Finding the biaxial strain in the (0001) plane that gives Si3Ge4Sn2C (R3m) the wanted volume per atom

At which biaxial strain in the (0001) plane does the volume per atom of Si3Ge4Sn2C (R3m) reach 21.75 Å³, within 0.08 Å³? We answer this with calculations using PBE in Quantum ESPRESSO 7.5. We can only run the calculations at the following settings: -1.5, 0, +1.5 and +3 %. Values in between are not available.

Our first run is at +1.5 %. It gives 22.82 Å³. Our result is too high, so we need to move the setting. We know that stretching a crystal usually gives it more volume. That points us to −1.5 %, which gives 21.78 Å³. Good, that lies within the tolerance of the target value. The search ends here.